## VPb2Se2ClO8 (P2_1): setting the band gap by pressure

The question is which pressure brings the band gap of VPb2Se2ClO8 (P2_1) to 1.129 eV, within 0.020 eV. Calculations with PBEsol in VASP answer it. The set of possible settings is limited to 0, 2, 4 and 6 GPa.

The search starts at 0 GPa. The result is 1.327 eV. The first setting lay at the edge of the range. The resulting value was too high. The search could only continue in one direction. It continued with 4 GPa. The value there is 1.087 eV. The runs at 0 GPa and 4 GPa bracket the target. So 2 GPa, in between, comes next. It gives 1.195 eV. The results for 2 GPa and 4 GPa straddle 1.129 eV. These settings are neighbours. Neither result is close enough. 4 GPa gives the nearest value, 1.087 eV. A straight line between the two results meets the target near 3.2 GPa.